# Target band gap in crystals that contain niobium

We search 9 crystals that contain niobium for a band gap of 3.158 eV, within 0.080 eV. One candidate is calculated at a time, with HSE06 in Quantum ESPRESSO. Before these calculations, all structures had been relaxed with PBEsol. Candidates and their known mean atomic mass:

```
candidate	structure	mean atomic mass (u)
KLiNb2O6	C2	32.78
LiNbF6	R-3	26.73
LiNbO3	R3c	29.57
KLiTaNbO6	F-43m	41.59
YNbO4	P-4m2	40.97
NbCuO3	C2/m	40.89
LiNbO3	C2/m	29.57
KCaZrNbO6	F-43m	35.93
LiNbCl6	R-3	39.07
```

For crystals that contain niobium, earlier results link the two properties. Those with a higher mean atomic mass mostly have a smaller band gap. The next candidate is chosen on this basis.

Candidate 1 is LiNbO3 (R3c), with a result of 4.941 eV. The result is above the target. Next is KCaZrNbO6, whose mean atomic mass is higher, at 35.93 u. It gives 3.815 eV. A straight line through the last two results puts the target at a mean atomic mass of about 39.64 u. Among those left, LiNbCl6 comes nearest (39.07 u). It gives 3.163 eV. This is the crystal the search looked for.